Calculations with PBEsol in VASP 6.6.1 locate the biaxial strain in the (0001) plane at which the mean nearest-neighbour distance of NbN (WC type) comes to 2.201 Å, accepting a deviation of 0.002 Å. We compute this quantity only at -1.5, 0, +1.5 and +3 %.

The search begins at 0 %, which yields 2.215 Å. With the current value too high, we turn to −1.5 %, because stretching a crystal usually moves its atoms apart. This run yields 2.201 Å. This run satisfies the tolerance and completes the search.